Minimum direct gap of NbPO5 (P4/nmm) as a function of biaxial strain in the (001) plane

Target: a minimum direct gap of 3.70 eV ± 0.01 eV for NbPO5 (P4/nmm), by adjusting the biaxial strain in the (001) plane. Calculations: PBE, VASP. Runs are restricted to -3, -2, -1 and 0 %, and no other settings can be requested.

A first run at 0 % yields 3.51 eV. Since the first run already sat at the end of the range and fell short of the target, only settings on one side are left. Next is -1 %: 3.62 eV. A straight line through the last two runs reaches the target at about -1.7 %. The nearest available setting is -2 %, which gives 3.69 eV. This meets the target of 3.70 eV within tolerance, and the search ends after three runs in total.

The following table gives every run from this page in the order it was made.

```
strain (%)  minimum direct gap (eV)
0                              3.51
-1                             3.62
-2                             3.69
```